Using PBE+D3(BJ) in GPAW, we calculate the electron affinity of 12 films that contain indium one by one until a value of 4.439 eV, within 0.030 eV, turns up. The crystal structures had been relaxed with PBE before these calculations. We start from the band gap of each candidate, known from earlier calculations:

```
candidate,crystal structure,film,band gap (eV)
InSb(110),zinc blende,9.4 Å,0.71
AlInP2(11-20),R3m,4.0 Å,2.08
InCuO2(11-20),P3m1,3.5 Å,0.85
In2SbP(110),–,"9 Å, P at the surface",0.52
Ga2InSb2P(11-20),P3m1,8.7 Å,0.91
Al2Ga2InAs2P3(010),Cm,8.0 Å,1.32
Ga3In2P5(100),Imm2,8.0 Å,1.45
In2SbAs(110),–,"9 Å, As at the surface",0.65
InN(110),zinc blende,10.7 Å,0.43
GaInAsN(11-20),R3m,5.6 Å,0.17
In3Sb2P(100),I-4m2,4.5 Å,0.79
In3As2P(11-20),P3m1,6.5 Å,0.64
```

Earlier results for films that contain indium show that those with a larger band gap mostly have a smaller electron affinity. We use this to guide the choice.

We start with InSb(110). Its electron affinity comes out as 3.861 eV. Because the result is too low, GaInAsN(11-20) is calculated next. Its band gap of 0.17 eV is smaller, and it yields 4.427 eV. The result is close enough to 4.439 eV, so we have found the crystal we were after.